I now ask what thickness of a film with (110) faces brings the surface energy of GaP (zinc blende) to 1.016 J/m², allowing a tolerance of 0.002 J/m². To find out, I carried out a series of PBE+D3(BJ) calculations in GPAW. Calculations are available only at the following settings: 3.8, 7.7, 11.5 and 15.4 Å.

At 15.4 Å, the starting point, the result is 1.019 J/m². I began at one end of the range of settings, and the result there was too high. All remaining candidates lie on the opposite side, so the second run uses 7.7 Å. It gives 0.998 J/m². The results at 7.7 Å and 15.4 Å fall on either side of the target. A run at 11.5 Å, between them, gives 1.015 J/m². This lies within the tolerance of the target, so I end the search here, after three runs.